We look for the biaxial strain in the (001) plane that brings the mean nearest-neighbour distance of Ti2VWS8 (Cmm2) to 2.320 Å, with a tolerance of 0.001 Å, using LDA calculations in SIESTA 5.4.2. Calculations can only be run at the following settings: 0, +1.2, +2.4 and +3.6 %.

The first run, at 0 %, gives 2.311 Å. Our value is too low. It is known that stretching a crystal usually moves its atoms apart, so the search continues with +1.2 %. This gives 2.316 Å. From a straight line through the two most recent points, the target lies near +2.2 %. At +2.4 %, the nearest available setting, the result is 2.321 Å. With 2.321 Å at +2.4 %, the target is met, after three runs in all.